The question addressed was which of 9 crystals of the CsCl type attains a density of 6.8 g/cm³, within 0.1 g/cm³. The density was calculated successively for single candidates, using rMS-RPBEl with VASP.

The mean atomic mass was available for every candidate in advance and is tabulated below.

```
candidate  mean atomic mass (u)
IrSi                      110.2
YSb                       105.3
YBi                       148.9
GdZn                      111.3
CoSi                       43.5
MnSi                       41.5
TiSi                       38.0
YP                         59.9
YAs                        81.9
```

Earlier results for crystals of the CsCl type show that those with a higher mean atomic mass mostly have a higher density. This is used to guide the choice of candidates. The search was started with YBi. Its density was found to be 8.4 g/cm³. A result above the target was obtained, so IrSi was selected, having a lower mean atomic mass of 110.2 u. The calculation gave 13.9 g/cm³. Contrary to the rule of thumb, the result for IrSi departed from the target. The mean atomic mass alone is thus insufficient as a guide, and the search was continued. Since the last result was too high, a candidate with a lower mean atomic mass was taken. For MnSi (41.5 u), 6.5 g/cm³ was obtained. Drawing a straight line through the previous two results pointed to a mean atomic mass of about 44.3 u. Among those left, CoSi (43.5 u) was closest. Its result was 6.8 g/cm³. This crystal meets the tolerance and is recorded as the result of the search, which required four runs.